Search among crystals of three elements for a wanted band gap

This search went through 10 crystals of three elements to find one with a band gap of 1.603 eV, within 0.100 eV, with the band gap obtained for each candidate in turn from PW91 calculations in Quantum ESPRESSO 7.5. Before these calculations, the structures were relaxed with PBEsol.

The following table lists the mean atomic mass, already known for each candidate.

| candidate | structure | mean atomic mass (u) |
|---|---|---|
| NbAlO4 | C2/m | 30.65 |
| LiSn2As2 | R-3m | 78.84 |
| HfSnO4 | Pnc2 | 60.20 |
| LaScO3 | P6_3/mmc | 46.37 |
| AlIn3Bi4 | P3m1 | 150.92 |
| AgAuS | Cmcm | 112.30 |
| InAuSb2 | P3m1 | 138.83 |
| TaVN2 | P4/mmm | 64.98 |
| ZnAl2O4 | spinel | 26.19 |
| MgZnSe2 | P3m1 | 61.91 |

Earlier results for crystals of three elements showed that those with a higher mean atomic mass mostly had a smaller band gap, and this guided the choice of candidates. First, TaVN2 was calculated, giving a band gap of 0.000 eV. That was too low, so a crystal with a lower mean atomic mass came next: ZnAl2O4, whose mean atomic mass was 26.19 u. It gave 4.095 eV. A linear estimate based on the last two results gave a mean atomic mass of about 49.80 u. LaScO3, with 46.37 u, came nearest of the candidates left and gave 3.289 eV. With the result too high, we chose MgZnSe2, whose mean atomic mass of 61.91 u was higher. Its calculation gave 1.654 eV. That result matched 1.603 eV within the tolerance, so the search stopped after four runs.